The target is a formation energy of -0.54 eV/atom, with a tolerance of 0.02 eV/atom. There are 12 crystals of space group R3m that contain selenium to choose from. Each formation energy comes from a PBEsol calculation in VASP.

The mean atomic mass is already known for each candidate. It is listed below.

```
candidate    mean atomic mass (u)
CrCuSe2                     68.37
AuSbSe2                    119.17
CuBiTeSe                   119.77
MnGeTeSe                    83.53
Zn3Cd5Se7S                  83.94
Zn3Cd2Se5                   81.58
YAsTeSe                     92.60
BiSe3                      111.47
Zn3Cd3HgSe7                 91.91
InSbSe3                     94.70
ZnPb3Te2Se2                137.52
Sc4TeSeC2                   51.30
```

Candidates are chosen with one trend in mind. In earlier results for crystals of space group R3m that contain selenium, those with a higher mean atomic mass mostly show a higher formation energy.

The first candidate is InSbSe3. Its formation energy comes out as -0.04 eV/atom.

The value exceeds the target. The search moves to a lower mean atomic mass. Sc4TeSeC2 has 51.30 u and gives -0.54 eV/atom.

This crystal meets the target. No further candidates were checked.